Finding the strain along [11-20] under uniaxial stress that gives LaH2F (P6/mmm) a set minimum optical phonon frequency

The strain along [11-20] under uniaxial stress is sought at which the minimum optical phonon frequency of LaH2F (P6/mmm) comes to 52.4 cm⁻¹ (tolerance 0.4 cm⁻¹). Method: PBEsol in the unnamed code. The available settings are -3, -2, -1 and 0 %, and no others.

The first run, at −1 %, gives 50.2 cm⁻¹. The value falls short of the target. A second run at −2 %, to find the direction, gives 47.2 cm⁻¹. A linear estimate puts the target at about −0.3 %, so 0 % is next and gives 52.6 cm⁻¹. This matches 52.4 cm⁻¹ within the tolerance. The search ends after three runs.

Each run described so far appears below, first to last.

| strain (%) | min. optical phonon at Γ (cm⁻¹) |
|---|---|
| −1 | 50.2 |
| −2 | 47.2 |
| 0 | 52.6 |